Which of the crystals of four elements reaches a given minimum direct gap

Using vdW-DF-cx in Quantum ESPRESSO 7.5, we work through 11 crystals of four elements, one at a time, in search of a minimum direct gap of 2.34 eV within 0.09 eV. The calculations start from crystal structures relaxed with r2SCAN.

The table below lists the known mean atomic mass of every candidate.

| candidate | structure | mean atomic mass (u) |
|---|---|---|
| GaAgSnS4 | I-4 | 60.65 |
| LiGaSnS4 | I-4 | 46.23 |
| LaScB2Te6 | R-3 | 97.11 |
| AlIn2As2P | Cm | 72.91 |
| Cd4TeSeS2 | Cm | 90.04 |
| NaLiSn4Cl10 | I422 | 53.70 |
| LaScB2S6 | R-3 | 39.78 |
| NaGaSnS4 | I-4 | 48.52 |
| Y2GaIn3N6 | Cm | 56.34 |
| Y2AlIn3N6 | Cm | 52.77 |
| LaScAl2O6 | Imm2 | 33.38 |

Earlier results for crystals of four elements show that those with a higher mean atomic mass mostly have a smaller minimum direct gap. This guides the choice of candidates.

The search starts at GaAgSnS4, whose minimum direct gap is 1.47 eV.

To bring the result up, we take a crystal with a lower mean atomic mass, namely NaGaSnS4 at 48.52 u. Its result is 2.37 eV.

With this value within the tolerance, the search has found its crystal after two runs.